### Screening crystals that contain nickel for a specified volume per atom

Which of 15 crystals that contain nickel has a volume per atom of 10.824 Å³, within 0.400 Å³? The volume per atom is calculated with MACE-MPA-0 in MACE 0.3.16, one candidate at a time.

Each candidate is listed with its known mean atomic mass:

\begin{tabular}{lr}
\hline
candidate & mean atomic mass (u) \\
\hline
BaTiNi2Sb2 (R3m) & 91.02 \\
CoNi3Si8 (P4/mmm) & 38.31 \\
Ni3PtSiGe3 (Pm) & 77.14 \\
Co3NiSi2 (Pm) & 48.61 \\
V6NiSi (P-4m2) & 49.05 \\
NiIr3 (Cu3Au type) & 158.84 \\
ZnFeCo2Ni4 (Pmm2) & 59.23 \\
MnFe2CoNi8 (P4/mmm) & 57.93 \\
NiAs2 (fluorite) & 69.51 \\
Co3NiSiPb (P3m1) & 78.46 \\
CoNi2B3 (Amm2) & 34.79 \\
La4NiPdO8 (C2/m) & 60.62 \\
AlIn5Ni3 (P3m1) & 86.35 \\
CoNiIr2Ru4 (P4/mmm) & 113.29 \\
ZrNi2 (cubic Laves) & 69.54 \\
\hline
\end{tabular}

The choice is guided by earlier results for crystals that contain nickel: a higher mean atomic mass usually comes with a larger volume per atom.

CoNi2B3 is calculated first and gives 7.897 Å³. The result lies below the target, so La4NiPdO8 is tried next, as its mean atomic mass is higher (60.62 u). It gives 15.129 Å³. Drawing a straight line through the two most recent results points to a mean atomic mass of roughly 45.24 u. Among the candidates left, Co3NiSi2 lies closest, at 48.61 u, and its calculation returned 10.664 Å³. This is within the tolerance, and the search stops at this crystal after three runs.